Determination of the share of Se replaced by S that sets the density of Sb2TeSe2 (R-3m)

This section determines the share of Se replaced by S for which Sb2TeSe2 (R-3m) has a density of 6.270 g/cm³, with a tolerance of 0.040 g/cm³. The calculations were done with the unnamed code at the PBE+D3(BJ) level. Runs are limited to 0, 25, 50, 75 and 100 %.

At 25 %, the calculated value is 6.097 g/cm³. This is below the target. Since one run does not show which direction to take, a second run is made at 50 %. It gives 5.909 g/cm³. The linear estimate is 2 %. The next run is therefore at 0 %, and it gives 6.288 g/cm³. The result is within the tolerance, so no further runs are needed. Total: three runs.